We want to find, among 10 crystals of space group P3m1 that contain sulfur, a crystal with a band gap of 1.593 eV, allowing 0.060 eV either way. The band gap is calculated for one candidate after another with SCAN in VASP. The geometry of each crystal comes from an earlier relaxation with r2SCAN, a separate method.

Before starting, it helps to list what we already know: the mean atomic mass of every candidate.

```
candidate    mean atomic mass (u)
Zn3Hg3Se2S4                    90
Cd2HgS3                        87
Zn3Cd3Se2S4                    68
Mg3Zn3Se2S4                    46
ZnCdSeS                        72
ZrHfTiS6                       57
ZnHgSeS                        94
Zn2HgS3                        71
Cd2HgTeS2                     103
Hg3TeS2                       132
```

Earlier results for crystals of space group P3m1 that contain sulfur show that those with a higher mean atomic mass mostly have a smaller band gap. We can use this to guide our choice. To begin, we take Mg3Zn3Se2S4, which gives 2.269 eV. We are above the target, so we go to Zn3Cd3Se2S4, whose mean atomic mass of 68 u is higher. This gives 1.588 eV. This lies within the tolerance, so the search ends with this crystal.